# The band gap across crystals that contain nitrogen: locating a target value

Sequential PBE calculations in VASP 6.6.1 are used to identify, among 11 crystals that contain nitrogen, a crystal with a band gap of 0.730 eV within 0.100 eV.

For guidance, the already known mean atomic mass of the candidates is tabulated below.

```
candidate	structure	mean atomic mass (u)
La2TiS2N2	P-6m2	59.7
Sc5AlN6	P-6m2	28.0
Al6P5N	C222	27.6
TiNbCN	R3m	41.7
KLiTiN2	P-4m2	24.4
Mg3N2O8	P2_1/c	17.6
In3BN4	Cmc2_1	51.4
ScTiN2	P4mm	30.2
Al5GaN6	R32	24.1
AlB3N4	P3m1	14.4
Ta2Mo3CN4	P3m1	71.8
```

Previous results for crystals that contain nitrogen establish a tendency for the band gap to be smaller where the mean atomic mass is higher. The search makes use of this. The first candidate, AlB3N4, gives a band gap of 3.628 eV. The next candidate, TiNbCN, has a higher mean atomic mass of 41.7 u, chosen because the last result was too high. Its result is 0.000 eV. The last two points, taken as linear, give a mean atomic mass of about 36.2 u for the target. The nearest remaining candidate, ScTiN2 with 30.2 u, gives 0.000 eV. The result is too low. Next is a crystal with a lower mean atomic mass: Al5GaN6, with 24.1 u. It gives 2.756 eV. Assuming a straight line through the last two results, the target lies at a mean atomic mass of about 28.6 u. Sc5AlN6 (28.0 u) is closest and yields 0.796 eV. With this result, the crystal matching the target of 0.730 eV is found.